To establish the biaxial strain in the (010) plane at which the minimum direct gap of Al4SbAs2P (Pm) equaled 1.18 eV to within 0.01 eV, a series of MS2 calculations was run in GPAW. The geometries were taken from an earlier relaxation with PBEsol. Only the settings -2.25, -1.5, -0.75 and 0 % were available for the calculations.

We started at 0 % and obtained 1.33 eV. With the first result too high at an end of the available range, all remaining candidates lay on a single side. −0.75 % was tried next and gave 1.28 eV. A linear estimate from the last two runs placed the target near −2.25 %. The run at −2.25 %, the closest available setting, yielded 1.16 eV. Because the target lay between the results at −2.25 % and −0.75 %, the search continued at −1.5 %, which gave 1.22 eV. Between −2.25 % and −1.5 %, two adjacent settings, the result crossed the target of 1.18 eV without either value falling within the tolerance. The nearest result, 1.16 eV, was obtained with −2.25 %. By linear interpolation, the target corresponded to about −2.00 %.

Each run reported above appears in the table below, listed in the order in which it was made.

| strain (%) | minimum direct gap (eV) |
|---|---|
| 0 | 1.33 |
| −0.75 | 1.28 |
| −2.25 | 1.16 |
| −1.5 | 1.22 |